The task is to find the share of Al replaced by Ga at which Al4C3 (R-3m) has a band gap of 2.989 eV, to within 0.060 eV. The calculations use r2SCAN0 in VASP 6.6.1. Structure relaxation was done separately, with r2SCAN, before these runs. Only the settings 0, 25, 62.5, 87.5 and 100 % are available for runs.

At 62.5 %, the first calculation yields 2.394 eV.

The result falls short of the target. A second run at 87.5 % is needed to see the trend, and it yields 2.154 eV.

The last two runs define a line that meets the target near 1 %. Running at 0 %, the nearest setting, gives 3.118 eV.

We now know the answer lies between 0 % and 62.5 %. At 25 % the result is 2.978 eV.

The value is close enough to the target, so the search ends after four runs.

The following table summarizes every run in the order in which it was performed.

```
share replaced (%)  band gap (eV)
62.5                        2.394
87.5                        2.154
0                           3.118
25                          2.978
```